### The thickness of a hydrogen-capped film with (110) faces at which Si (diamond) reaches a chosen minimum direct gap

We look for the thickness of a hydrogen-capped film with (110) faces that brings the minimum direct gap of Si (diamond) to 0.916 eV, allowing a deviation of 0.040 eV. The runs are PBE calculations carried out in GPAW 26.7.0. Here the available settings are 3.9, 7.7, 11.6 and 15.5 Å, and results exist for no others.

A first calculation at 11.6 Å yields 0.995 eV.

The value is above the target, but one run alone does not show the direction, so we try 7.7 Å next and obtain 1.238 eV.

Since the last step made things worse, we move to 15.5 Å on the opposite side instead. The result is 0.899 eV.

That is close enough to the target, and the search is complete after three runs.